# Solution: choosing the share of As replaced by P that gives As2TeC2 (single layer) its wanted lattice parameter a

For As2TeC2 (single layer), find the share of As replaced by P at which the lattice parameter a comes to 3.03 Å within 0.01 Å. Each run is a calculation with PBEsol in GPAW. Results can be obtained for 0, 25, 50, 75 and 100 %, and for no other settings.

Starting at 50 %, the result is 3.06 Å. One run cannot tell which way lowers the value, so the next is at 100 %. It gives 2.99 Å. A straight line through the last two runs reaches the target at about 71 %. The nearest available setting is 75 %, which gives 3.02 Å. That result is close enough to the target of 3.03 Å, and the search stops after three runs.

Below is a summary of all runs, kept in the order in which they were performed.

| share replaced (%) | a (Å) |
|---|---|
| 50 | 3.06 |
| 100 | 2.99 |
| 75 | 3.02 |